Task: find the biaxial strain in the (0001) plane at which the strain normal to the plane of YNbBe2Si2 (P-3m1) reaches 1.39 %, within 0.10 %. Calculations use PBEsol in GPAW 26.7.0. We can run at -2, -1, +1 and +2 % and at no other setting.

At +2 %, the first calculation gives −1.40 %.

The value so far is too low. Since a crystal that is stretched in a plane usually gets thinner across it, the next setting is +1 %. It gives −0.69 %.

The last two points, joined by a straight line, hit the target near −1.9 %. Next run: −2 %. Result: 1.40 %.

This falls within the tolerance, and the search is done.

The table gives every run described above, in order of execution.

| strain (%) | normal strain (%) |
|---|---|
| 2 | −1.40 |
| 1 | −0.69 |
| −2 | 1.40 |